# Finding the biaxial strain in the (100) plane that gives Ba2Li2Cd3Sn3 (Cm) a chosen density

At which biaxial strain in the (100) plane does the density of Ba2Li2Cd3Sn3 (Cm) reach 6.22 g/cm³, to within 0.01 g/cm³? Calculations with PET-OMAD-S in UPET answer the question. The available runs cover -2.25, -1.5, -0.75 and 0 % and nothing in between.

A first run at −2.25 % returns 6.30 g/cm³. So far the result is too high, and stretching a crystal usually lowers its density. That points the search toward −1.5 %, where the value becomes 6.25 g/cm³. Treating the change between the last two runs as linear, we expect the target near −1.05 %. The run at −0.75 %, the nearest available, gives 6.20 g/cm³. The search ends without a match. The target, 6.22 g/cm³, falls between the results for −1.5 % and −0.75 %, two adjacent settings, yet both miss it by more than the tolerance. The nearest result is 6.20 g/cm³, from −0.75 %. Drawing a straight line between the two results puts the target at roughly −1.05 %.